# Solving for biaxial strain in its plane: the band gap of MoTeS (single layer)

We look for the biaxial strain in its plane that brings the band gap of MoTeS (single layer) to 0.5 eV within 0.1 eV, using PBE in VASP. The set of possible settings consists of -1.5, 0, +1.5 and +3 % and nothing in between.

At 0 %, the first calculation yields 1.0 eV. Since the value is too high and the direction unknown, we add a run at +3 %. It returns 0.5 eV. With this run the target 0.5 eV is met within the tolerance. The search is complete after two runs.